## Finding the thickness of a film with (11-20) faces that gave GaP (wurtzite) a set ionisation energy

The question was at which thickness of a film with (11-20) faces the ionisation energy of GaP (wurtzite) came to 5.665 eV, within 0.020 eV. This was answered by PBEsol calculations in VASP. Settings available for the runs: 3.8, 5.7, 7.7 and 9.6 Å. Nothing in between could be run.

The series began at 9.6 Å, with a result of 5.461 eV. The result of the first run, made at an end of the range of settings, was too low. That left only the settings on one side. 7.7 Å was tried next and gave 5.543 eV.

The change went toward the target but did not reach it. A run further on, at 5.7 Å, gave 5.677 eV. The search ended here, since the result was inside the tolerance. Total: three runs.